We sought the strain along [001] under uniaxial stress at which the minimum direct gap of GeO2 (rutile) reaches 3.381 eV, within 0.020 eV, using HSE06@PBE calculations in GPAW. Structural relaxation had been carried out with PBEsol before the present calculations. Runs are available at -1.5, -0.75, 0, +0.75 and +1.5 % and at no other settings.

The initial setting of -0.75 % results in 3.506 eV. The value exceeds the target. To establish the direction of change, we ran a second calculation at +0.75 %, which yields 3.335 eV. A linear estimate based on the last two points places the target near +0.35 %. We therefore ran at 0 %, the closest setting available, and obtained 3.420 eV. The search ends without a setting inside the tolerance. The results for 0 % and +0.75 %, which are neighbours in the list of available settings, bracket the target of 3.381 eV. The nearer result is that for 0 %, namely 3.420 eV, and a straight line between the two would meet the target at about +0.34 %.